## WMoSeS3 (Cm): effective hole mass controlled by biaxial strain in the (100) plane

Which biaxial strain in the (100) plane gives WMoSeS3 (Cm) an effective hole mass of 0.80 mₑ, to within 0.01 mₑ? r2SCAN+D3(BJ) runs in GPAW settle this. The accessible settings are limited to -0.75, 0, +0.75 and +1.5 %.

A first run at 0 % yields 0.76 mₑ. The result falls short of the target. A second run, at +1.5 %, shows the direction and gives 0.70 mₑ. A linear estimate from the last two runs gives about -1.00 %. The next run uses the nearest setting, -0.75 %, and gives 0.80 mₑ. This lies within the tolerance of the target, so no further run is needed. Total: three runs.